**Finding the strain along [11-20] under uniaxial stress that gives Li2ZrN2 (P-3m1) a chosen volume per atom**

The question is at which strain along [11-20] under uniaxial stress the volume per atom of Li2ZrN2 (P-3m1) reaches 10.244 Å³, within 0.009 Å³. We answer it with PET-OMat-S calculations in UPET 0.3.1. In this protocol, the allowed settings are fixed to -1, 0, +1 and +2 %. Intermediate settings cannot be run.

Run 1 is made at +2 %. Result: 10.370 Å³. Known from physics: stretching a crystal usually gives it more volume. With the current value too high, the search moves to +1 % and obtains 10.308 Å³.

A straight line through the last two runs reaches the target at about 0.0 %. The nearest available setting is 0 %, which gives 10.248 Å³. The result is within the tolerance, which completes the search. In total we made three runs.